I look among 10 films that contain nitrogen for one with an ionisation energy of 5.78 eV, within 0.10 eV. Each candidate is calculated separately with r2SCAN in the unnamed plane-wave code.

From earlier calculations I already know the band gap of every candidate:

| candidate | crystal structure | film | band gap (eV) |
|---|---|---|---|
| Si2N2O(010) | Cmc2_1 | 5.5 Å | 3.17 |
| BN(10-10) | wurtzite | 4.4 Å | 5.03 |
| TaZn2N3(100) | Cmc2_1 | 9.7 Å | 2.59 |
| Ge3N4(0001) | P6_3/m | 7.7 Å | 1.19 |
| Li5NCl2(11-20) | R-3m | 3.6 Å | 1.46 |
| Al3GaIn2N6(10-10) | – | 9 Å, In at the surface | 1.46 |
| Al6GaIn2N9(11-20) | – | 10 Å, Ga at the surface | 1.80 |
| AcN(10-10) | wurtzite | 14.7 Å | 0.21 |
| Sc3GaN4(100) | I4/mmm | 11.2 Å | 1.23 |
| Si3N4(0001) | P6_3/m | 5.8 Å | 2.79 |

In earlier results for films that contain nitrogen, the band gap and the ionisation energy mostly rise together: a larger band gap usually means a higher ionisation energy. I let this guide the search. For Al3GaIn2N6(10-10), the first candidate, I get an ionisation energy of 5.17 eV. Too low. The next candidate should have a larger band gap, so I pick Al6GaIn2N9(11-20) (1.80 eV), which gives 5.64 eV. I need a higher value, so I go to a crystal with a larger band gap. For TaZn2N3(100), with 2.59 eV, I get 5.81 eV. This is the crystal I was after, which ends the search.